Calculations with MACE-MPA-0, performed in MACE 0.3.16, are used to locate the strain along [110] under uniaxial stress at which Sr2HfTiO6 (I4/m) has a volume per atom of 13.011 Å³, within 0.010 Å³. Calculations are available only at the following settings: -1, 0, +1 and +2 %.

The first run, at 0 %, gives 13.084 Å³.

It is well established that stretching a crystal usually gives it more volume. As the current result was too high, the setting -1 % was the sensible next choice, and it returned 13.012 Å³. That is close enough to the target of 13.011 Å³, so the search stops after two runs.